Calculations with MACE-MPA-0, done in MACE, are used to find the biaxial strain in the (110) plane at which the density of CaCoNiAs2 (I-4m2) comes to 6.22 g/cm³, within a tolerance of 0.01 g/cm³. For reference, the available settings are -2, -1, 0, +1 and +2 %, and no others.

We begin at +1 %, which gives 6.09 g/cm³.

It is known that stretching a crystal usually lowers its density. With the current value too low, the next setting to try is 0 %, which yields 6.16 g/cm³.

The last two points define a straight line that meets the target at about -0.9 %. At -1 %, the closest available setting, the value is 6.22 g/cm³.

This lies within the tolerance, so the search ends after three runs.